Dependence of the mean nearest-neighbour distance of Mg5ZnO6 (C2/m) on biaxial strain in the (010) plane

Target: mean nearest-neighbour distance of Mg5ZnO6 (C2/m) equal to 2.128 Å (tolerance 0.002 Å). Varied: biaxial strain in the (010) plane. Method: PBE, VASP. No runs are provided outside the set -1.5, -0.75, 0, +0.75 and +1.5 %.

A first calculation at 0 % gives 2.121 Å. +1.5 % is chosen next. The value so far is too low, and stretching a crystal usually moves its atoms apart. The run with +1.5 % gives 2.135 Å. The last two runs, joined by a straight line, give an estimate of +0.75 %. At +0.75 %, the nearest setting available, the result is 2.129 Å. This value meets the target within the tolerance, and the search is finished after three runs.